Which of the crystals of four elements had the wanted formation energy

To find which of 16 crystals of four elements reached a formation energy of -0.945 eV/atom, within 0.100 eV/atom, candidates were calculated singly with TPSS in VASP 6.6.1. Earlier calculations had already given the mean nearest-neighbour distance of each candidate, as listed below.

| candidate | mean nearest-neighbour distance (Å) |
|---|---|
| HfTiPb2O6 (Fm-3m) | 2.1525 |
| BaCaSn2O6 (Amm2) | 2.1655 |
| Zr2TiPb3O9 (Pm) | 2.0650 |
| Mg2HfTiO6 (Fm-3m) | 2.1061 |
| AlSbAsP (P3m1) | 2.5040 |
| Sc2ZrPbO6 (R32) | 2.0656 |
| ZrHfTi2N4 (P4/mmm) | 2.1976 |
| Bi2Sb2Te5Se (Pm) | 3.0164 |
| Ba2AlOsS6 (Fm-3m) | 2.5759 |
| MgPb2Se2S (P3m1) | 2.8923 |
| Na2Mg2SbP (P4mm) | 2.8348 |
| Ba2TaSbO6 (Fm-3m) | 2.2314 |
| MgPb2TeO6 (Fm-3m) | 2.1235 |
| Ni3PtSiPb (P3m1) | 2.4345 |
| Sr2TiNbO6 (P4/mmm) | 2.1577 |
| ZrTaNb2N4 (P3m1) | 2.2231 |

Previous calculations on crystals of four elements had shown a tendency for the formation energy to be higher when the mean nearest-neighbour distance was larger. That tendency guided which candidate came next.

Sr2TiNbO6 was calculated first. Its formation energy came to -3.081 eV/atom. Since the value was below the target, Na2Mg2SbP was tried next, with a larger mean nearest-neighbour distance of 2.8348 Å. The result was -0.596 eV/atom. That was too high, so the next candidate had a smaller mean nearest-neighbour distance: Ba2AlOsS6, with 2.5759 Å. It gave -1.015 eV/atom. This was the crystal in question, since its value lay within the tolerance of the target.